A wanted density for LuYZrTa (Pmm2): finding the right biaxial strain in the (001) plane

In this example, the biaxial strain in the (001) plane is sought at which the density of LuYZrTa (Pmm2) reaches 9.099 g/cm³, within 0.010 g/cm³. The question is answered by calculations with r2SCAN in VASP. It should be kept in mind that runs are possible at -2.25, -1.5, -0.75 and 0 % and at no other settings.

First, the calculation is run at 0 %, giving 9.020 g/cm³. So far the result is too low. It is known that stretching a crystal usually lowers its density. Accordingly, -0.75 % is tried next, and 9.095 g/cm³ is obtained. This is within the tolerance, so the search is complete.